## A crystal of required minimum optical phonon frequency, sought among crystals that contain cadmium

This entry seeks a crystal with a minimum optical phonon frequency of 60.81 cm⁻¹, within 3.00 cm⁻¹, among 10 crystals that contain cadmium. Each candidate is calculated in turn with r2SCAN, using VASP. The table below lists the volume per atom for each candidate, taken from earlier calculations.

| candidate | structure | volume per atom (Å³) |
|---|---|---|
| Cd3HgO4 | Pm-3m | 13.5 |
| Mg2CdN2 | P-3m1 | 12.6 |
| CdCu | Fd-3m | 16.0 |
| MgCd2O3 | P3m1 | 14.9 |
| CaCd2Sb2 | P-3m1 | 29.0 |
| MgCd2Se2S | P-3m1 | 21.3 |
| Ga2CdSe4 | I-4 | 26.1 |
| CdSiAsP | I2_12_12_1 | 22.5 |
| MgCdS2 | R3m | 24.0 |
| HgCdSe2 | P-4m2 | 29.3 |

Earlier results for crystals that contain cadmium show that those with a larger volume per atom mostly have a lower minimum optical phonon frequency. This guides the choice of candidate.

The search begins with HgCdSe2, which gives 23.87 cm⁻¹.

The value lies below the target, so MgCd2Se2S, whose volume per atom of 21.3 Å³ is smaller, is calculated next, giving 66.33 cm⁻¹.

A linear estimate from the last two results places the target near a volume per atom of 22.3 Å³. The closest remaining candidate is CdSiAsP, at 22.5 Å³, which yields 58.89 cm⁻¹.

With the target of 60.81 cm⁻¹ met within the tolerance, the search ends here, after three runs, with this crystal.